To find a crystal among 10 crystals of space group P4_2/mmc with a shear modulus of 40.4 GPa, within 0.7 GPa, the candidates were calculated one by one with PET-OMat-S, using UPET.

Before the search, the volume per atom of every candidate was available from earlier work, and these values were tabulated as follows.

```
candidate  volume per atom (Å³)
NiS                       15.84
PtSe                      22.22
PdO                       12.86
CuO                       11.08
PdS                       19.32
MnNi2Sb                   14.39
LiCuS                     14.42
PdSe                      22.60
NiSe                      18.80
PtS                       19.01
```

Earlier results for crystals of space group P4_2/mmc showed that those with a larger volume per atom mostly had a lower shear modulus, and this guided the choice of candidates.

The first candidate was LiCuS, whose shear modulus came out as 32.8 GPa. This was too low, so a crystal with a smaller volume per atom was tried next: PdO, with a volume per atom of 12.86 Å³. It gave 39.9 GPa. The search therefore ended with this crystal, which came within the tolerance of the target.